Density of GaInN2 (P3m1) as a function of biaxial strain in the (10-10) plane

For GaInN2 (P3m1), we look for the biaxial strain in the (10-10) plane at which the density equals 6.43 g/cm³ within a tolerance of 0.01 g/cm³. The answer is found by running PBEsol calculations in VASP at several settings. The settings available for runs are -1, 0, +1 and +2 %, and each run uses exactly one of them.

The initial run is made at 0 % and gives 6.59 g/cm³.

The value so far was too high, and since stretching a crystal usually lowers its density, the search moved to +2 %, which gave 6.43 g/cm³.

The result falls within the tolerance around the target 6.43 g/cm³, which ended the search after two runs.